# Finding a target maximum zone-centre phonon frequency without LO shift among crystals of space group P4mm

Our goal is a maximum zone-centre phonon frequency without LO shift of 693.3 cm⁻¹, within 20.0 cm⁻¹, and the candidates are 12 crystals of space group P4mm. Each is calculated separately with MACE-MPA-0 using MACE 0.3.16. Earlier calculations give the mean nearest-neighbour distance of each candidate, and these values are listed in the table below.

| candidate | mean nearest-neighbour distance (Å) |
|---|---|
| MnAlCdCu | 2.63 |
| ScAlGa2N4 | 2.05 |
| Ti2SnPbO6 | 1.98 |
| Ta4PBr | 2.73 |
| Ti2CuAg | 2.70 |
| Zr2HfTaN4 | 2.23 |
| MnNi9PtRu | 2.53 |
| Zr2Ge2TeO | 2.63 |
| Al2CoPt3 | 2.55 |
| Ba2ZrHfN4 | 2.27 |
| LaCu2BiSe2O2 | 2.44 |
| NaTi2BiO6 | 1.96 |

The choice of candidates is guided by what earlier results show for crystals of space group P4mm, namely that those with a larger mean nearest-neighbour distance mostly have a lower maximum zone-centre phonon frequency without LO shift. The search begins with MnNi9PtRu, which yields 239.0 cm⁻¹. Being below the target, the result points toward a smaller mean nearest-neighbour distance, so we calculate NaTi2BiO6 (1.96 Å) and find 784.7 cm⁻¹. A linear estimate from the last two results places the target at a mean nearest-neighbour distance of roughly 2.06 Å. Among those left, ScAlGa2N4, with 2.05 Å, is nearest, and its result is 697.2 cm⁻¹. Because this result meets the target of 693.3 cm⁻¹ within the tolerance, this crystal is the one the search was after.